**Finding the biaxial strain in its plane that gives NiCl2 (single layer) a chosen ionisation energy**

Here we search for one setting. What biaxial strain in its plane brings the ionisation energy of NiCl2 (single layer) to 6.864 eV? We accept any result within 0.010 eV. The runs use SIESTA 5.4.2 with PBE. Runs are possible at -1.2, 0, +1.2 and +2.4 %, and at no other setting.

The first run is at 0 %. It gives 6.710 eV.

Too low. We need a second point to see which way the value moves. At +2.4 % it is 6.866 eV. This is within the tolerance, and the search ends. In total we made two runs.